Our question concerns TaB2 (P6/mmm): for which pressure is its mean nearest-neighbour distance equal to 2.0014 Å, within a tolerance of 0.0006 Å? We answer it by calculation, using SIESTA with PBE. Only the settings 0, 2, 4 and 6 GPa are available for the calculations.

A first calculation is made at 0 GPa. The result is 2.0095 Å.

Our result is too high, and we use what is known to decide the next step. As pressure usually brings the atoms closer together, the appropriate setting is 2 GPa. With it we obtain 2.0054 Å.

Assuming a straight line through the two most recent points, we expect the target at about 4.0 GPa. The run at 4 GPa, the nearest available setting, gives 2.0013 Å.

This is within the tolerance of the target, so the search ends here after three runs.